**GaBN2 (P-6m2): finding the pressure that gives a chosen density**

Which pressure brings the density of GaBN2 (P-6m2) to 3.52 g/cm³, within 0.03 g/cm³? Calculations with PET-MAD-S 1.6+D3(BJ), carried out in UPET, settle this. Runs are possible at 0, 1, 2, 3 and 4 GPa and at no other setting.

The search starts at 4 GPa, where the value is 4.05 g/cm³.

The value so far is too high. It is known that pressure raises the density. The next setting is therefore 2 GPa, on the side this points to. It gives 3.85 g/cm³.

The value moved toward the target without reaching it. We therefore go on to 1 GPa, which yields 3.70 g/cm³.

By a linear estimate, the target lies at about -0.2 GPa. The closest setting we can use is 0 GPa, which gives 3.53 g/cm³.

The tolerance is satisfied. The search therefore ends.